Which of these 12 point defects in crystals that contain aluminium has a substitution energy of 4.18 eV, within 0.20 eV? We calculate the substitution energy for one candidate at a time, using PET-OMat-S in UPET.

Here is the distance to the site's neighbours for each candidate, as found in earlier calculations:

\begin{tabular}{lrrr}
\hline
candidate & crystal structure & defect & mean distance to neighbours (Å) \\
\hline
Zr2Al4C5 & R-3m & Sc-doped, cell of 33 atoms & 2.3878 \\
AlInCu2O4 & R-3m & Hg-doped, cell of 32 atoms & 2.2916 \\
ZnAl4Ni & I422 & Cu-doped, cell of 24 atoms & 2.6168 \\
GaAlN2 & Cm & Cd-doped, cell of 36 atoms & 2.2022 \\
Al3Ga3As4P2 & P3m1 & Mg-doped, cell of 36 atoms & 2.5598 \\
Be2Al3GaO8 & Pm & Si-doped, cell of 42 atoms & 1.6664 \\
Al4GaAs5 & R3m & S-doped, cell of 30 atoms & 2.4886 \\
MnAl12 & Im-3 & Sn-doped, cell of 26 atoms & 2.8930 \\
AlGa2InP4 & P-42m & Si-doped, cell of 32 atoms & 2.3069 \\
AlPt3 & I4/mcm & Au-doped, cell of 32 atoms & 2.8083 \\
LaAlO3 & Imma & Zn-doped, cell of 40 atoms & 2.0603 \\
AlGa3O6 & R3 & In-doped, cell of 40 atoms & 2.1493 \\
\hline
\end{tabular}

Earlier results tell us something useful about point defects in crystals that contain aluminium: when the distance to the site's neighbours is larger, the substitution energy is mostly lower. This guides which candidate we pick.

First we calculate Cu-doped ZnAl4Ni and get a substitution energy of 0.90 eV.

Too low. So we look for a smaller distance to the site's neighbours and choose In-doped AlGa3O6, at 2.1493 Å. Its result is 4.24 eV.

So this is the crystal we were looking for, and the search stops here after two runs.